### A target band gap among crystals of space group Amm2

Among 9 crystals of space group Amm2, which one reaches a band gap of 1.46 eV, within 0.10 eV? We calculate the band gap with PBEsol in Quantum ESPRESSO 7.5, candidate by candidate. For each candidate, earlier calculations provide the mean nearest-neighbour distance. These values are collected below.

```
candidate	mean nearest-neighbour distance (Å)
TiNbSi4	2.50
MgZn3Te4	2.65
BaSrZn2S2O2	2.25
Mn2NiPd3Ge3	2.51
Ge7C	2.23
PbZrO3	2.09
KScTi2O6	1.96
Al3GaP4	2.36
AlGa2InP4	2.38
```

We know something from earlier results. In crystals of space group Amm2, the band gap is mostly smaller when the mean nearest-neighbour distance is larger. The search uses this.

The first candidate is BaSrZn2S2O2. Its band gap comes out as 2.25 eV. The last result is too high. So the next candidate has a larger mean nearest-neighbour distance: AlGa2InP4, at 2.38 Å. It gives 1.05 eV. The linear estimate from the last two results is a mean nearest-neighbour distance of about 2.34 Å. Among the remaining candidates, Al3GaP4 is nearest, with 2.36 Å. The result is 1.45 eV. This crystal is the one sought. The search took three runs.